**Density of crystals that contain cobalt: search for a set value**

Task: among 8 crystals that contain cobalt, find one with a density of 8.11 g/cm³ (tolerance 0.30 g/cm³). Method: PET-OMat-S, in UPET, one candidate per run.

Already available for all candidates is the mean atomic mass:

| candidate | structure | mean atomic mass (u) |
|---|---|---|
| InCo3AgBi | P-6m2 | 101.4 |
| CoIr2Ru2 | R3m | 129.1 |
| MnCoTe2 | P-3m1 | 92.3 |
| Co2Ir2C | P4/mmm | 102.9 |
| LiFe3Co3SiGe3 | R3m | 54.3 |
| In4Co3Au | P3m1 | 104.1 |
| Co2Cu3 | Immm | 61.7 |
| VCo2WSi2 | Pmc2_1 | 68.1 |

Earlier results for crystals that contain cobalt show that those with a higher mean atomic mass mostly have a higher density. This guides the choice among the candidates.

1. For CoIr2Ru2, the first candidate, the density is 15.76 g/cm³.
2. Since the last result is too high, the next candidate has a lower mean atomic mass: Co2Cu3, at 61.7 u, giving 8.93 g/cm³.
3. Above the target, so the choice moves to a lower mean atomic mass. LiFe3Co3SiGe3 (54.3 u) gives 7.32 g/cm³.

After three runs, the search ends without a match. The results and the search rule place the required mean atomic mass between 54.3 u and 61.7 u, and none of the untried candidates falls in that range. The nearest value obtained is LiFe3Co3SiGe3's, 7.32 g/cm³.